Which crystal, of 14 crystals that contain chlorine, reaches a volume per atom of 24.9 Å³, within 0.7 Å³? Candidates are calculated singly with PBE+D3 in SIESTA. Candidates with their known mean atomic mass:

| candidate | structure | mean atomic mass (u) |
|---|---|---|
| Rb4ClF3 | Pm-3m | 54.29 |
| Rb4Cl3F | Pm-3m | 58.40 |
| Cs2BaSnBr5Cl | Amm2 | 95.68 |
| NaLiICl | R3m | 48.07 |
| Na6CdCl8 | Fm-3m | 35.60 |
| LiCl | rock salt | 21.20 |
| RbClO3 | R3m | 33.78 |
| MgCl2 | CdI2 type | 31.74 |
| AlCl3 | C2/m | 33.33 |
| CdCl2 | R-3m | 61.10 |
| Mg8As4BrCl3 | R-3m | 42.52 |
| SnNCl | P3m1 | 56.06 |
| LiAgCl2 | R-3m | 46.43 |
| BaCaCl2F2 | R3m | 47.72 |

In earlier results for crystals that contain chlorine, mean atomic mass and volume per atom mostly rise together. A candidate with a higher mean atomic mass is therefore expected to have a larger volume per atom. The first candidate is Na6CdCl8, with a volume per atom of 23.8 Å³. The result falls short of the target, so a crystal with a higher mean atomic mass follows. Mg8As4BrCl3, with 42.52 u, gives 22.0 Å³. Mg8As4BrCl3 goes against the rule of thumb: its result lies further from the target. The mean atomic mass alone does not decide. The search goes on. Since the value is too low, NaLiICl is tried next for its higher mean atomic mass of 48.07 u. It gives 24.9 Å³. That matches 24.9 Å³ within the tolerance. The search stops after three runs.